### Point defects in crystals that contain selenium: screening for a given maximum gap near the Fermi level

Goal: find which of 12 point defects in crystals that contain selenium comes to a maximum gap near the Fermi level of 0.59 eV, within 0.02 eV. I ran PBE+D3(BJ) in VASP, one candidate after another.

From earlier calculations I have the distance to the site's neighbours for every candidate:

```
candidate	crystal structure	defect	mean distance to neighbours (Å)
MoSeS	R3m	25% Cl	2.495
W2Mo2SeS7	Cm	Sb-doped, cell of 24 atoms	2.781
HfSe2	CdI2 type	Cl-doped, cell of 27 atoms	2.683
HfSeS	Cm	16.7% N	2.045
GaIn3Se4	P3m1	Al-doped, cell of 32 atoms	2.530
Sb4Te3Se3	P1	P-doped, cell of 30 atoms	2.869
W2TeSe3	P3m1	I-doped, cell of 36 atoms	2.766
Mo2TeSeS2	P3m1	Bi-doped, cell of 24 atoms	2.847
Bi2TeSe2	R-3m	Sb-doped, cell of 35 atoms	3.164
Ga3InSe3S	P3m1	Si-doped, cell of 32 atoms	2.382
Al2SeS	R3m	Pb-doped, cell of 28 atoms	2.740
W2SeS3	P3m1	12.5% V	2.360
```

I chose the next candidate using a trend from earlier results for point defects in crystals that contain selenium: where the distance to the site's neighbours is larger, the maximum gap near the Fermi level is mostly smaller. For P-doped Sb4Te3Se3, the first one I calculated, the maximum gap near the Fermi level is 0.24 eV. Below the target, so I went to a smaller distance to the site's neighbours. MoSeS with 25% Cl (2.495 Å) gives 0.53 eV. Linear estimate: distance to the site's neighbours of about 2.418 Å. Nearest candidate left: Si-doped Ga3InSe3S (2.382 Å), result 0.77 eV. After three runs, the search ends without a match. Going by the results so far and the rule I used to pick candidates, the crystal I am after should have a distance to the site's neighbours between 2.382 Å and 2.495 Å, but none of the untried candidates falls in that range. The closest I got was MoSeS with 25% Cl, at 0.53 eV.